Which biaxial strain in the (001) plane gives MgGeN2 (Pna2_1) a band gap of 3.02 eV, within 0.01 eV? To find out, we ran PBE calculations in CP2K at several settings. Structural relaxation had been done separately, with PBEsol, prior to the calculations reported here. The available settings for this search are -1.5, -0.75, 0, +0.75 and +1.5 %, so the answer has to be taken from these alone.

The initial setting is 0 %, and it gives 2.86 eV.

The value is below the target. Since one run alone does not indicate the direction, we try -1.5 %, which gives 3.02 eV.

This is within the tolerance, and the search ends with two runs in total.